Our goal was a volume per atom of 13.724 Å³, within 0.020 Å³, for NiAs (NiAs type). The question was which biaxial strain in the (11-20) plane gave this, and we found out by calculation with PBEsol in the unnamed code. We restricted ourselves to -1, 0, +1 and +2 %, because no calculations could be carried out at any other setting.

The first run, at 0 %, gave 13.860 Å³. At this point the value was too high. We knew that stretching a crystal usually gives it more volume, so we chose -1 % as the next setting, on the side that this pointed to. It gave 13.737 Å³. This met the target of 13.724 Å³ within the tolerance, so we stopped.